For Sn2PbO3 (P4/nmm), we searched for the strain along [001] under uniaxial stress at which the uniaxial stress equals 0.339 GPa to within 0.040 GPa, using rev-vdW-DF2 as implemented in VASP. Only the settings -1.5, -0.75, +0.75 and +1.5 % are accessible in these calculations.

We started at +0.75 %, which gives 0.166 GPa.

At this point the value is too low. It is known that more stretching needs more tensile stress. Following this, we chose +1.5 %, which gives 0.325 GPa. This value is close enough to the target of 0.339 GPa, and no further runs are needed.